My aim was to find the thickness of a film with (001) faces for which the density of states near the Fermi level of Al2Ni (Immm) comes to 0.46 states/eV per atom with an accuracy of 0.01 states/eV per atom. I did this with r2SCAN in VASP. Before these calculations, I had relaxed the crystal structures with PBE. Runs were possible only at 4, 8, 12 and 16 Å, so I had to choose from these values.

I began with a run at 16 Å, which gave 0.43 states/eV per atom. Since I had started at one end of the range and the result was too low, I could only move in one direction. I chose 8 Å next, and it gave 0.49 states/eV per atom. Since the results at 8 Å and 16 Å were on either side of the target, my next run was at 12 Å, in between. The result was 0.46 states/eV per atom. The result is within the tolerance, which ended the search after three runs.

The table below lists all of my runs in the order I made them.

```
thickness (Å)  DOS within 0.2 eV of the Fermi level (states/eV per atom)
16                                                                  0.43
8                                                                   0.49
12                                                                  0.46
```